## Ba3FeN3 (P6_3/m): biaxial strain in the (0001) plane required for a given volume per atom

Calculations with PBEsol in VASP 6.6.1 were used to find at which biaxial strain in the (0001) plane the volume per atom of Ba3FeN3 (P6_3/m) came to 21.9 Å³, within 0.1 Å³. At no setting other than -4.5, -3, -1.5 and 0 % was a run possible.

At -3 %, the starting point, the result was 21.0 Å³. The value so far was too low. Since stretching a crystal usually gives it more volume, the next run used 0 %, which gave 21.9 Å³. The target of 21.9 Å³ was thereby met within the tolerance, and the search ended after two runs.